The question is at which biaxial strain in the (0001) plane the band gap of Li2GeTeO6 (R3) comes to 1.73 eV, within 0.01 eV. It is settled by PBE+D3(BJ) calculations run in CP2K. Structures were relaxed beforehand with PBE. The settings open to us are limited to -1, 0, +1 and +2 %.

Starting at +2 %: 1.57 eV. +1 % comes next, because the first run, made at an extreme setting, gave too low a value and left settings on one side only. Result: 1.63 eV.

Following a straight line through the last two runs, about -0.7 % should hit the target. At -1 %, the nearest setting available, the result is 1.73 eV. This is within the tolerance, so the search ends.